# Finding the share of Si replaced by Ge at which TiNiSi (half-Heusler) reaches a chosen lattice parameter a

The aim here is to find the share of Si replaced by Ge at which the lattice parameter a of TiNiSi (half-Heusler) reaches 5.552 Å, within 0.004 Å. This is done with calculations using PBEsol in VASP. Calculations can only be carried out at the following settings: 0, 25, 50, 75 and 100 %.

The search starts at 25 %, where the result is 5.535 Å. The value is below the target. Since a single run does not show the direction, a second run at 50 % is needed, and it gives 5.554 Å. The result is within the tolerance, so the search is complete after two runs.